Setting the density of ScGaIn2O6 (R3) by adjustment of biaxial strain in the (0001) plane

This memo describes a search for the biaxial strain in the (0001) plane at which ScGaIn2O6 (R3) has a density of 6.194 g/cm³, with a tolerance of 0.010 g/cm³. The calculations use SevenNet-l3i5 in SevenNet 0.13.0. Calculations are available only at the following settings: -3.6, -2.4, -1.2 and 0 %.

The search begins at 0 %, which gives 6.038 g/cm³.

At this stage the result is too low. It is known that stretching a crystal usually lowers its density. The search therefore moves to −1.2 %, where the value is 6.114 g/cm³.

Using a linear estimate from the last two runs, the target lies at about −2.5 %. The nearest available setting, −2.4 %, gives 6.192 g/cm³.

This is within the tolerance of the target, and the search ends.

A summary of the runs, arranged in the order in which they were made, is given in the following table.

```
strain (%),density (g/cm³)
0,6.038
-1.2,6.114
-2.4,6.192
```